We searched for the pressure that gave HfNb4C2N3 (R3m) a lattice parameter a of 3.08 Å, within 0.01 Å. The calculations used PBEsol in VASP. The answer had to come from runs at 0, 4, 8 and 16 GPa. Those were the only settings allowed.

The search began at 0 GPa, which gave 3.13 Å.
The current value was too high. The next step followed from the fact that pressure usually shortens the lattice parameters. We chose 4 GPa. It gave 3.12 Å.
A linear estimate put the target at about 20.0 GPa. The next run used 16 GPa, the nearest setting. Result: 3.08 Å.
That fell within the tolerance. No further run was needed.